Screening crystals of four elements by effective hole mass

The target is an effective hole mass of 0.368 mₑ with a tolerance of 0.030 mₑ, among 11 crystals of four elements. Calculations use GLLB-SC in GPAW, one candidate at a time. The calculations start from structures that had already been relaxed with PBE+D3(BJ). Each candidate's band gap is already available from earlier calculations, as shown here.

| candidate | band gap (eV) |
|---|---|
| Mo2TeSeS2 (Cm) | 0.86 |
| WMo3Se5S3 (P3m1) | 0.59 |
| TiSnSe2S2 (P3m1) | 0.55 |
| MgPbSeS (P3m1) | 0.89 |
| WMoTeS3 (Pmn2_1) | 1.06 |
| Sb4Te4SeS (Cm) | 0.48 |
| Zr2TiSe3S3 (R3) | 0.61 |
| ZrTiSn2S8 (P2) | 0.94 |
| HfSn3Se6S2 (P3m1) | 1.24 |
| MgPbBr2Cl2 (Cm) | 5.01 |
| WMoTeSe3 (P2/m) | 1.11 |

Among crystals of four elements, a larger band gap has mostly gone with a larger effective hole mass in earlier results, and the search uses this.

We begin with Mo2TeSeS2. Its effective hole mass comes out as 0.825 mₑ. The value is too high. Moving to a smaller band gap, we take Sb4Te4SeS, whose band gap is 0.48 eV, and obtain 0.091 mₑ. A straight line through the two latest results reaches the target at a band gap near 0.62 eV. Zr2TiSe3S3 has the closest band gap of the remaining crystals, 0.61 eV, and yields 0.301 mₑ. The search is complete without a hit. Its guiding rule, applied to the results, places the band gap of the wanted crystal between 0.61 eV and 0.86 eV. All untried candidates fall outside this window. The closest value, 0.301 mₑ, was found for Zr2TiSe3S3.